Setting the change in volume per atom of YInN2 (P-3m1) by varying the pressure

We determine the pressure at which YInN2 (P-3m1) has a change in volume per atom of −4.690 %. The tolerance is 0.200 %. Calculations use PET-OMat-S as implemented in UPET. Calculations are available only at 2, 4, 6 and 8 GPa.

At 2 GPa, the first calculation yields −1.247 %. Starting from the end of the range gives a value that exceeds the target. All remaining settings lie on one side. The next choice is 6 GPa, giving −3.550 %. A straight line through the last two runs reaches the target near 8.0 GPa. The nearest available setting is 8 GPa. It gives −4.618 %. It matches −4.690 % within the tolerance. The search ends after three runs.